**Finding the share of La replaced by Y that gives LaCuO2 (R-3m) a wanted electronic permittivity**

Here we search for the share of La replaced by Y that gives LaCuO2 (R-3m) an electronic permittivity of 5.038, within 0.005, using PBEsol in the unnamed plane-wave code. Only the settings 0, 33.3, 66.7 and 100 % are available for runs.

Start with 33.3 %: the result is 5.012. This is below the target, but one point does not give a direction. A second run at 0 % gives 4.965. A straight line through the last two runs reaches the target at about 52 %. The nearest available setting is 66.7 %, which gives 5.040. That is close enough to the target of 5.038, and we are done after three runs.